**Candidates among films that contain zinc with a prescribed band gap**

Among 9 films that contain zinc, one with a band gap of 2.90 eV, within 0.10 eV, was searched for by calculating candidates one by one with AM05 in SIESTA 5.4.2. As a starting point, the following table gives the mean nearest-neighbour distance of each candidate from earlier calculations.

\begin{tabular}{lrrr}
\hline
candidate & crystal structure & film & mean nearest-neighbour distance (Å) \\
\hline
Ta2ZnO6(001) & P4\_2/mnm & 9.2 Å & 1.870 \\
Mg3Zn5Cd2(100) & – & 8 Å, Cd at the surface & 2.731 \\
ZnO(10-10) & – & 8 Å, O at the surface & 1.913 \\
LiZn2Hg(0001) & – & 7 Å, Zn at the surface & 2.726 \\
Zn3Cd2S5(11-20) & R3m & 3.9 Å & 2.312 \\
Mg3Zn5In2(100) & – & 8 Å, In at the surface & 2.745 \\
MgZnSe2(10-10) & P6\_3mc & 7.2 Å & 2.464 \\
ZnHgS2(11-20) & R3m & 4.0 Å & 2.329 \\
Zn3SeO2(10-10) & – & 8 Å, Se at the surface & 2.030 \\
\hline
\end{tabular}

In earlier results for films that contain zinc, those with a larger mean nearest-neighbour distance were mostly found to have a smaller band gap, and the candidates were selected accordingly.

Starting with LiZn2Hg(0001), we obtain a band gap of 0.00 eV. With the value below the target, we turned to ZnO(10-10), whose mean nearest-neighbour distance is smaller at 1.913 Å, giving 1.23 eV. Next, Ta2ZnO6(001) was chosen for its smaller mean nearest-neighbour distance of 1.870 Å, since the previous value was too low. It yields 2.86 eV. The search among crystals stopped here, with the sought crystal identified after three runs.